## Share of Se replaced by S and the volume per atom of WMoSe4 (P-6m2): locating a target value

We want the volume per atom of WMoSe4 (P-6m2) to be 19.1 Å³, within 0.1 Å³. The question is which share of Se replaced by S gives this. Calculations with PBE+D3(BJ) in the unnamed plane-wave code answer it. A calculation is possible at 0, 25, 50, 75 and 100 %, but at no other setting.

First, a run at 75 %. This gives 17.9 Å³. Too low. With one point we cannot tell which way to move. So we try 100 %. The result is 17.4 Å³. The last two runs define a straight line. On it, the target lies at roughly 15 %. The closest setting we can use is 25 %, which gives 19.1 Å³. That is within the tolerance, and no further run is needed.